### Search for a target bulk modulus among crystals that contain molybdenum

The search seeks, among 16 crystals that contain molybdenum, one with a bulk modulus of 321.8 GPa to within 10.0 GPa, calculating each candidate in turn with PBEsol in VASP.

The volume per atom of each candidate, known from earlier calculations, is listed below.

```json
[
  {"candidate": "TiTaMoP3", "structure": "P3m1", "volume per atom (Å³)": 14.8},
  {"candidate": "W2Mo", "structure": "I4/mmm", "volume per atom (Å³)": 15.6},
  {"candidate": "BaMo2PbO8", "structure": "I-4", "volume per atom (Å³)": 15.5},
  {"candidate": "TaMo2", "structure": "I4/mmm", "volume per atom (Å³)": 16.0},
  {"candidate": "W2MoSi6", "structure": "I4/mmm", "volume per atom (Å³)": 13.4},
  {"candidate": "SrMoS4", "structure": "I4_1/a", "volume per atom (Å³)": 25.1},
  {"candidate": "MoSiN2", "structure": "P4/mmm", "volume per atom (Å³)": 9.7},
  {"candidate": "TaAl5CuMo", "structure": "P4/mmm", "volume per atom (Å³)": 14.9},
  {"candidate": "WMoO6", "structure": "P2_1/m", "volume per atom (Å³)": 13.9},
  {"candidate": "MoAs", "structure": "NiAs type", "volume per atom (Å³)": 15.8},
  {"candidate": "MoB2", "structure": "P6/mmm", "volume per atom (Å³)": 8.6},
  {"candidate": "NbMoN2", "structure": "P4/mmm", "volume per atom (Å³)": 10.2},
  {"candidate": "InMo3", "structure": "Fm-3m", "volume per atom (Å³)": 16.4},
  {"candidate": "WMo3Si8", "structure": "Immm", "volume per atom (Å³)": 13.3},
  {"candidate": "CoMoSi", "structure": "half-Heusler", "volume per atom (Å³)": 13.8},
  {"candidate": "MoO3", "structure": "ReO3 type", "volume per atom (Å³)": 13.6}
]
```

Candidates are selected according to a trend among crystals that contain molybdenum: earlier results show that a larger volume per atom mostly goes with a lower bulk modulus.

The first calculation, of CoMoSi, yields 220.1 GPa. Too low, so the search turns to a smaller volume per atom, choosing MoSiN2 (9.7 Å³), which gives 264.1 GPa. Since the value is too low, MoB2 follows, with its smaller volume per atom of 8.6 Å³. The result is 320.6 GPa. This crystal meets the criterion, and the search concludes after three runs.